Using PBEsol in VASP 6.6.1, we searched for the pressure giving a lattice parameter c of 7.57 Å for CsVMo2O8 (P-3m1), to within 0.05 Å. Only the settings 0, 2, 4 and 8 GPa were accessible to the calculations.

At 0 GPa, the first result was 7.94 Å. Because pressure usually shortens the lattice parameters, and the value so far was too high, we moved to 2 GPa. It gave 7.54 Å. It was within the tolerance, so the search stopped there.